We want the strain along [100] under uniaxial stress that brings the transverse strain of LaLu2YO6 (Pm) to 0.3 %, to within 0.1 %. Calculations with PET-OMAD-S in UPET 0.3.1 are used to find it. Runs are limited to -2, -1, +1 and +2 %, and no other setting can be chosen.

At +1 %, the first calculation gives -0.2 %. The current value is too low. Since a crystal that is stretched in one direction usually shrinks across it, the next setting has to lie on the side that corrects this, which is -1 %. It gives 0.2 %. Since this is close enough to 0.3 %, within the tolerance, no further runs are needed. The search took two runs in total.